**Biaxial strain in the (0001) plane and the mean nearest-neighbour distance of CrFeO3 (R-3)**

Calculations with PBE, performed in the unnamed code, are used to determine the biaxial strain in the (0001) plane at which CrFeO3 (R-3) attains a mean nearest-neighbour distance of 1.9321 Å, within 0.0020 Å. No settings other than -2, -1, 0, +1 and +2 % are accessible to calculation.

At +1 %, the first run yields 1.9514 Å.

At this stage the result was too high. It is known that stretching a crystal usually moves its atoms apart. Accordingly, the search moved to -1 %, where the calculated value was 1.9309 Å.

This satisfies the tolerance. In total the search comprised two runs.

By interpolation between the calculated points, the setting for exactly 1.9321 Å is about -0.88 %.